The search looks for the share of P replaced by As that brings the shear modulus of Be2SiGeP4 (I-4) to 67.4 GPa within 0.7 GPa, using r2SCAN calculations in VASP 6.6.1. Each run must use one of the following settings: 0, 25, 50, 75 and 100 %.

Run 1 at 0 %: 73.7 GPa.

The value from the first run, made at an end of the range, is too high. The settings left all lie on one side. The next run uses 50 % and yields 67.0 GPa.

This is within the tolerance, so the search ends.